### Selection of sheets that contain gallium by electron affinity

Which of 11 sheets that contain gallium has an electron affinity of 4.807 eV, within 0.040 eV? The electron affinity is calculated for one candidate at a time with PBE in GPAW. The mean nearest-neighbour distances of the candidates come from earlier calculations. They are as follows.

```
candidate,mean nearest-neighbour distance (Å)
GaGeBiSe4,2.64
GaAuBr4,2.62
GaIn3Te2SeS,2.61
ZnGa2S4,2.32
GaAgBr4,2.61
Al4Ga2Se3S3,2.37
Ga6Te2Se3S,2.49
Ga3In3Te2Se4,2.59
GaIn3Se4,2.61
Ga2TeSe,2.53
GaIn2S3,2.47
```

For sheets that contain gallium, the mean nearest-neighbour distance and the electron affinity mostly rise together. Earlier results show this. The choice of the next candidate follows it.

Starting with Ga3In3Te2Se4 gives 4.296 eV.

The value falls short. Moving to a larger mean nearest-neighbour distance, the next candidate is GaAuBr4 (2.62 Å). It gives 4.798 eV.

This crystal is the match. The search took two runs.